### Worked example: which of the crystals of two elements has the wanted density

There are 11 candidates, all of them crystals of two elements. We want one with a density of 15.4 g/cm³, accurate to 0.3 g/cm³. The calculations use RPBE+D4, run in VASP 6.6.1.

We already have the mean atomic mass for each crystal. It is shown in the table.

```
candidate          mean atomic mass (u)
GaAs (wurtzite)                      72
WS2 (P6_3/mmc)                       83
AlN (zinc blende)                    20
HfB2 (P6/mmm)                        67
CuO (C2/c)                           40
InP (rock salt)                      73
MoSe2 (P6_3/mmc)                     85
FePt (P4/mmm)                       125
HfB (rock salt)                      95
GaF (zinc blende)                    44
ScF3 (ReO3 type)                     25
```

Earlier results give us a guide for crystals of two elements. The mean atomic mass and the density mostly rise together in them. So a higher mean atomic mass points to a higher density.

A first calculation for GaAs yields a density of 5.4 g/cm³.

This is too low. So we choose a crystal with a higher mean atomic mass: FePt, with 125 u. It gives 15.3 g/cm³.

The result agrees with the target 15.4 g/cm³ within the tolerance. The search ends with this crystal after two runs.